Finding the pressure that gives SiC (zinc blende) a chosen mean nearest-neighbour distance

At what pressure is the mean nearest-neighbour distance of SiC (zinc blende) equal to 1.891 Å, within 0.001 Å? PBE calculations in VASP 6.6.1 give the answer. Calculations can be done at 0, 2, 4 and 6 GPa and at no other setting.

The search starts at 0 GPa, with a result of 1.896 Å.

So far the result is too high. Because pressure usually brings the atoms closer together, the search moves to 2 GPa, which gives 1.890 Å.

This meets the target of 1.891 Å within the tolerance, and the search ends after two runs.

Interpolation puts the exact value of 1.891 Å at about 1.67 GPa.